Screening crystals of space group I4/mmm that contain nitrogen for a target elastic constant C13

The search covers 13 crystals of space group I4/mmm that contain nitrogen, with the goal of an elastic constant C13 of 127 GPa within 1 GPa. One candidate at a time is calculated with PBE, run in the unnamed plane-wave code.

The volume per atom of each candidate is already known from earlier calculations and is listed in the table below.

| candidate | volume per atom (Å³) |
|---|---|
| Sc3GaN4 | 11.1 |
| Sc3In2N5 | 12.1 |
| Sc4AlN5 | 11.0 |
| Sc3Al2N5 | 10.4 |
| Sc4GaN5 | 11.2 |
| YSc4N5 | 12.2 |
| Sc3AlN4 | 10.8 |
| Y2ScBN4 | 12.6 |
| Sc4InN5 | 11.8 |
| Sc2AlN3 | 10.6 |
| Y2ScInN4 | 13.6 |
| Sc3InN4 | 11.9 |
| Sc3BN4 | 10.6 |

Previous work on crystals of space group I4/mmm that contain nitrogen indicates that a larger volume per atom usually accompanies a lower elastic constant C13. This relation helps decide which candidate to try next.

We begin with Sc3Al2N5, for which the calculation gives 129 GPa. To bring the value down toward the target, we move to a larger volume per atom with Sc2AlN3, whose volume per atom is 10.6 Å³. Its result is 127 GPa. This is the crystal the search was looking for, so no further candidates need to be checked.